Tuning the mean nearest-neighbour distance of AlAs (wurtzite) by strain along [11-20] under uniaxial stress

Calculations with PBEsol, carried out in VASP, are used to find the strain along [11-20] under uniaxial stress at which AlAs (wurtzite) has a mean nearest-neighbour distance of 2.4340 Å, to within 0.0010 Å. At settings other than -3.6, -2.4, -1.2 and 0 %, no runs could be done.

A first run is made at -2.4 %. It gives 2.4410 Å. It is known that stretching a crystal usually moves its atoms apart. With the current value too high, the search therefore moves to -3.6 %, where the result is 2.4333 Å. The deviation from the target is now within the tolerance, and the search is concluded.